The aim is to find which of 9 crystals that contain hafnium has a band gap of 1.756 eV, within 0.100 eV. The band gap is calculated with LDA in Quantum ESPRESSO, one candidate at a time. Structural relaxation preceded these calculations and was done with PBE.

The table lists the known mean atomic mass of every candidate.

| candidate | structure | mean atomic mass (u) |
|---|---|---|
| HfGeO3 | Amm2 | 60 |
| Hf3Ge3N8 | P-6 | 62 |
| HfWC2 | R-3m | 97 |
| Sr2HfTiO6 | I4/m | 50 |
| ZrHf5N6 | P-3m1 | 89 |
| HfC | P6_3/mmc | 95 |
| HfTiO4 | Pmmm | 48 |
| ZrHf2SiO8 | Cm | 50 |
| HfTiC2 | C2/m | 63 |

The choice is guided by earlier results for crystals that contain hafnium: where the mean atomic mass is higher, the band gap is mostly smaller.

The first candidate is ZrHf5N6, with a band gap of 0.000 eV.

Since the value falls short of the target, HfTiC2 follows, with a lower mean atomic mass (63 u) and a result of 0.000 eV.

The result is too low. Next is HfTiO4, whose mean atomic mass is lower (48 u), giving 1.783 eV.

With the target of 1.756 eV met within tolerance, this crystal ends the search. In total, three runs were made.